Finding a target density of states near the Fermi level within films that contain vanadium

Here 9 films that contain vanadium are searched for a density of states near the Fermi level of 0.55 states/eV per atom, within 0.03 states/eV per atom. PBE runs in VASP 6.6.1 take them one after another. Below, the mean nearest-neighbour distance of each candidate, taken from earlier calculations.

<table>
<tr><th>candidate</th><th>crystal structure</th><th>film</th><th>mean nearest-neighbour distance (Å)</th></tr>
<tr><td>V2Cl(001)</td><td>C222</td><td>17.2 Å</td><td>2.3911</td></tr>
<tr><td>VWN2(100)</td><td>Imm2</td><td>4.2 Å</td><td>2.0245</td></tr>
<tr><td>Ti3VCN(100)</td><td>Imm2</td><td>8.1 Å</td><td>2.0080</td></tr>
<tr><td>VCo2NiSi2(100)</td><td>Pmn2_1</td><td>7.3 Å</td><td>2.2546</td></tr>
<tr><td>TaVO4(010)</td><td>Cmmm</td><td>10.1 Å</td><td>1.9679</td></tr>
<tr><td>VSi2(0001)</td><td>P6_222</td><td>10.6 Å</td><td>2.4841</td></tr>
<tr><td>TiVO4(100)</td><td>I-4m2</td><td>5.7 Å</td><td>1.8494</td></tr>
<tr><td>VNi2(010)</td><td>Immm</td><td>7.1 Å</td><td>2.4797</td></tr>
<tr><td>Ta3V2W5(100)</td><td>–</td><td>8 Å, V at the surface</td><td>2.6757</td></tr>
</table>

Earlier results for films that contain vanadium show that a larger mean nearest-neighbour distance mostly goes with a higher density of states near the Fermi level. This guides the choice.

Starting with VCo2NiSi2(100) gives 0.73 states/eV per atom.

The last result is above the target, so the search moves to a smaller mean nearest-neighbour distance. VWN2(100), with 2.0245 Å, gives 0.92 states/eV per atom.

The rule of thumb fails for VWN2(100), whose result drifted from the target. More than mean nearest-neighbour distance is at work. To bring the value down, the next candidate has a smaller mean nearest-neighbour distance: TiVO4(100) (1.8494 Å). It returns 0.25 states/eV per atom.

Joining the last two results by a straight line points to a mean nearest-neighbour distance of roughly 1.9278 Å. TaVO4(010) lies nearest with 1.9679 Å and yields 0.55 states/eV per atom.

This is the crystal that was looked for.